# MgBe2P2 (P-3m1): band gap as controlled by strain along [11-20] under uniaxial stress

The aim is to find the strain along [11-20] under uniaxial stress at which MgBe2P2 (P-3m1) has a band gap of 0.260 eV (tolerance 0.010 eV). Calculations were run with LDA in VASP 6.6.1. The available settings are limited to -2.4, -1.6, -0.8 and 0 %.

At 0 %, the starting point, the result is 0.497 eV.

The first run used a setting at one end of the available range, and its value was too high. Only settings on one side therefore remain, and the next is -1.6 %, which gives 0.347 eV.

On a straight-line estimate the target falls at about -2.53 %, so the next run is at the nearest setting, -2.4 %. It gives 0.265 eV.

That lies close enough to 0.260 eV, and the search stops after three runs.